# Search of crystals that contain silicon for a crystal of given Debye temperature

Which of 10 crystals that contain silicon has a Debye temperature of 532 K, within 20 K? I calculate the Debye temperature one candidate at a time with r2SCAN in VASP 6.6.1.

Earlier calculations give the volume per atom of each candidate:

| candidate | volume per atom (Å³) |
|---|---|
| SiGe (P3m1) | 21.402 |
| ZrSiO4 (I4_1/amd) | 10.960 |
| Si4GeSn3 (P-43m) | 25.654 |
| HfPtSi (Pnma) | 15.959 |
| Si3C (P-4m2) | 14.686 |
| NbSi (Cmcm) | 15.316 |
| SiC (zinc blende) | 10.326 |
| MnSi2 (P4/mmm) | 12.997 |
| Si3Ge (Cmcm) | 20.687 |
| Be2SiGeAsP3 (P1) | 17.610 |

Among crystals that contain silicon, a larger volume per atom has mostly gone with a lower Debye temperature in earlier results. This guides which candidate I try next. The first candidate is Si3C, and its Debye temperature comes out as 799 K. Too high. I pick Si3Ge, with a larger volume per atom of 20.687 Å³, and get 550 K. This crystal meets the target, which ends the search after two runs.